The task: find, among 9 crystals that contain nitrogen, a crystal whose band gap is 2.864 eV within 0.100 eV. We run LDA in GPAW 26.7.0, one candidate at a time. The crystal structures were relaxed beforehand with r2SCAN+rVV10, a different method from the one used here.

Here is the mean atomic mass of every candidate, which we know beforehand.

```
candidate    structure  mean atomic mass (u)
Ga2BN3            Amm2                 32.05
GaBN2             Pmm2                 27.14
Ga3Sb2As3N4       P3m1                 61.12
GaIn2N3           Cmcm                 56.90
AlB2N3            C2/m                 15.10
BaPbNCl           Pmm2                 98.50
AlBN2            P-6m2                 16.45
GaBN2            P-6m2                 27.14
Al3B3P2N4         P3m1                 19.28
```

In earlier results for crystals that contain nitrogen, the band gap was mostly smaller where the mean atomic mass was higher. This tells us which candidate to try next. The first calculation, for GaIn2N3, gives a band gap of 0.177 eV. The result falls short, so we pick AlB2N3, whose mean atomic mass is lower at 15.10 u. We get 2.865 eV. The search ends with AlB2N3 at 2.865 eV, after two runs.